Screening calcium-doped crystals for a target change in volume per atom

The search covers 9 calcium-doped crystals, with the goal of a change in volume per atom of 1.6 % within 0.1 %. One candidate at a time is calculated with r2SCAN, run in VASP.

The table below gives the distance to the site's neighbours of each candidate, taken from earlier calculations.

```
candidate   crystal structure                      defect  mean distance to neighbours (Å)
SrSi2                I4_1/amd  Ca-doped, cell of 30 atoms                            3.257
InAs              zinc blende  Ca-doped, cell of 32 atoms                            2.817
BaAlSi                  P-6m2  Ca-doped, cell of 24 atoms                            3.507
MgO                 rock salt  Ca-doped, cell of 54 atoms                            2.221
InCuSe2                 I-42d  Ca-doped, cell of 32 atoms                            2.784
NaCrSe2                  R-3m  Ca-doped, cell of 28 atoms                            2.932
ScIn3O6                    R3  Ca-doped, cell of 40 atoms                            2.313
Cs2NaLaCl6              Fm-3m  Ca-doped, cell of 40 atoms                            2.694
SrZrPI                    R3m  Ca-doped, cell of 28 atoms                            2.802
```

The search is guided by a trend seen in earlier results for calcium-doped crystals, where a larger distance to the site's neighbours mostly comes with a smaller change in volume per atom.

Starting with Ca-doped Cs2NaLaCl6, we obtain 0.9 %.

The value is below the target. The next candidate therefore has a smaller distance to the site's neighbours: Ca-doped ScIn3O6, at 2.313 Å, gives 1.6 %.

This crystal meets the requirement, and the search is complete after two runs.